Screening single layers that contain sulfur for a chosen net spin moment per atom

The task is to find which of 12 single layers that contain sulfur has a net spin moment per atom of 0.22 μB, within 0.01 μB. The net spin moment per atom is calculated for one candidate at a time, with PBE in Quantum ESPRESSO 7.5.

The density of states near the Fermi level of each candidate is known from earlier calculations. The table lists these values.

| candidate | DOS within 0.2 eV of the Fermi level (states/eV per atom) |
|---|---|
| VPtSe2S2 | 0.37 |
| V2SnS6 | 0.71 |
| VSnS4 | 0.43 |
| V2TeSeS2 | 0.44 |
| NbCrS4 | 0.36 |
| HfVSe2S2 | 0.47 |
| CoSb2S4 | 0.42 |
| VW2SeS5 | 0.33 |
| VSnSe2S2 | 0.52 |
| V2Se3S | 0.49 |
| ZrVSe2S2 | 0.51 |
| CrBi2Te2S2 | 0.56 |

For single layers that contain sulfur, earlier results link density of states near the Fermi level and net spin moment per atom. A higher value of one mostly comes with a higher value of the other. The choice of candidates follows this. A first calculation for CrBi2Te2S2 yields a net spin moment per atom of 0.57 μB. This is above the target. The next crystal is VW2SeS5, whose density of states near the Fermi level of 0.33 states/eV per atom is lower. It gives 0.07 μB. By a straight line through the last two points, the target lies near a density of states near the Fermi level of 0.40 states/eV per atom. Of the candidates left, CoSb2S4 is closest, with 0.42 states/eV per atom. It yields 0.15 μB. Too low a value calls for a higher density of states near the Fermi level. The next candidate is V2Se3S, at 0.49 states/eV per atom. The result is 0.23 μB. The result for V2Se3S is 0.23 μB. This meets the target.